# Pressure as a control parameter for the density of states near the Fermi level of K2PbClF6 (Fm-3m)

For K2PbClF6 (Fm-3m), the pressure is sought at which the density of states near the Fermi level comes to 0.857 states/eV per atom, with a tolerance of 0.004 states/eV per atom. The runs are rev-vdW-DF2 calculations performed in CP2K. The set of settings at which runs are possible is limited to 0, 0.5, 1 and 2 GPa.

Starting at 2 GPa, the calculation returns 0.818 states/eV per atom. The search began at an extreme of the available settings. The value obtained there was too low, which leaves only settings on one side. Of these, 1 GPa is taken next and gives 0.855 states/eV per atom. This value meets the target of 0.857 states/eV per atom within the tolerance, and no further run is needed.